At which strain along [0001] under uniaxial stress does the band gap of YAl3O6 (R3) reach 6.96 eV, within 0.02 eV? We answer this with calculations using HSE06@PBE in GPAW. Before these calculations, the crystal structures had been relaxed with a different method, LDA. We can only run the calculations at the following settings: -3.6, -2.4, -1.2 and 0 %. Values in between are not available.

The first run, at 0 %, gives 7.11 eV. Here is what we know so far: the first run used the end of the range, and its value is too high. The remaining settings all lie on one side of it. Trying -2.4 % next, we get 6.89 eV. A linear estimate based on the last two runs points to about -1.6 %. At -1.2 %, the nearest available setting, the result is 7.01 eV. The settings -2.4 % and -1.2 % are neighbours, and the target of 6.96 eV lies between their results, but neither result is within the tolerance. The closest is -1.2 %, with 7.01 eV. A straight line between the two results reaches the target at about -1.7 %.